To find the share of Hf replaced by Zr at which HfO2 (Pca2_1) has a density of 8.20 g/cm³, within 0.20 g/cm³, a series of r2SCAN calculations was run in the unnamed code. Runs can be performed at 0, 25, 50, 75 and 100 %, and at no settings in between.

We start at 25 %, where the calculation yields 9.33 g/cm³. To learn which way the value moves, a second run is made at 75 %, since the result so far is too high. This run gives 7.09 g/cm³. A straight line through the last two runs reaches the target at about 50 %. The nearest available setting is 50 %, which gives 8.20 g/cm³. This meets the target of 8.20 g/cm³ within the tolerance, so the search stops after three runs.